Our aim is to tune the strain along [001] under uniaxial stress until the band gap of Zn5Te4Se (Cm) equals 7.01 eV within 0.01 eV, with every step computed using LC-ωPBE in VASP. It should be kept in mind that the geometries come from a prior relaxation with r2SCAN. The settings available for the runs are limited to 0, +1, +2 and +3 %.

The first run, at 0 %, gives 7.09 eV.

An extreme setting was used for the first run, and the value it produced is too high. This leaves settings on one side only, and the natural next step is +2 %. That run gives 7.01 eV. At +2 % we obtain 7.01 eV, close enough to 7.01 eV, so the search is complete after two runs.